Sought here is the share of Zn replaced by Cd that gives MgZn3O4 (Pm) a formation energy of −1.570 eV/atom within 0.020 eV/atom. The values come from WC in SIESTA 5.4.2. Runs are possible only at 0, 33.3, 66.7 and 100 %.

The search begins at 33.3 %, with a result of −1.679 eV/atom.

Since the value is too low and a single run cannot tell the direction, 0 % is tried next, giving −1.823 eV/atom.

A straight line through the last two runs reaches the target at about 59 %. The nearest available setting, 66.7 %, gives −1.573 eV/atom.

The target of −1.570 eV/atom is met within the tolerance, and the search is complete after three runs.